For 10 crystals of the NiAs type, the maximum zone-centre phonon frequency without LO shift is computed one by one with r2SCAN using the unnamed code, until a value of 284.61 cm⁻¹ within 20.00 cm⁻¹ is found. Earlier calculations have given the volume per atom for every candidate. These values are collected below.

| candidate | volume per atom (Å³) |
|---|---|
| TaS | 15.3 |
| NiAs | 14.1 |
| RhPb | 20.6 |
| NiSb | 17.1 |
| TaN | 10.6 |
| ZrC | 13.0 |
| CoSe | 14.4 |
| ZnS | 16.4 |
| NiBi | 19.2 |
| TiGe | 17.9 |

Earlier results for crystals of the NiAs type show that a larger volume per atom mostly goes with a lower maximum zone-centre phonon frequency without LO shift. This is used to guide the choice of candidates. For TaS, the first candidate, a maximum zone-centre phonon frequency without LO shift of 376.23 cm⁻¹ is calculated. The value exceeds the target. Next, NiSb is chosen for its larger volume per atom (17.1 Å³), and 258.29 cm⁻¹ is obtained. A straight line through the last two results puts the target at a volume per atom of about 16.7 Å³. Of the remaining candidates, ZnS comes nearest (16.4 Å³) and gives 302.77 cm⁻¹. The search is ended here, since this crystal is the one sought. It was found after three runs.